Which crystal should we pick? The candidates are 12 crystals of three elements. The goal is a minimum direct gap of 2.374 eV, within 0.200 eV. We compute the minimum direct gap of each candidate separately, with HISS+SOC in the unnamed code.

The table below lists the mean nearest-neighbour distance for each candidate. These values come from earlier calculations.

| candidate | mean nearest-neighbour distance (Å) |
|---|---|
| SiSn3O8 (Cmmm) | 1.8904 |
| Al5As4P (Imm2) | 2.4163 |
| GaCuS2 (I-42d) | 2.2862 |
| MgTa2O6 (C2/m) | 1.8718 |
| BaW2O6 (C2/m) | 1.9724 |
| CuBSe2 (I-42d) | 2.1522 |
| AlIn3As4 (P3m1) | 2.5549 |
| PbSeS (P4/mbm) | 2.5025 |
| MgAs2O6 (C2/m) | 1.6977 |
| BaW2Se6 (C2/m) | 2.5296 |
| GaInTe2 (I4/mcm) | 2.8224 |
| MgNb2O6 (C2/m) | 1.8568 |

We can use a trend seen in crystals of three elements. Those with a larger mean nearest-neighbour distance mostly have a smaller minimum direct gap.

Candidate one is GaInTe2, with a result of 0.299 eV. To bring the value up, the next candidate has a smaller mean nearest-neighbour distance: PbSeS (2.5025 Å). The result is 1.011 eV. From a straight line through the last two results, we expect the target near a mean nearest-neighbour distance of 1.8901 Å. Among those left, SiSn3O8 is nearest, with 1.8904 Å. There we get 4.804 eV. Fit a straight line to the last two points. The target falls at a mean nearest-neighbour distance of roughly 2.2825 Å. We pick GaCuS2 (2.2862 Å), the nearest one left. We get 2.876 eV. A linear estimate gives a mean nearest-neighbour distance of about 2.3893 Å. We choose Al5As4P, whose mean nearest-neighbour distance of 2.4163 Å is the closest remaining. The calculation gives 2.355 eV. This crystal is the one we were looking for.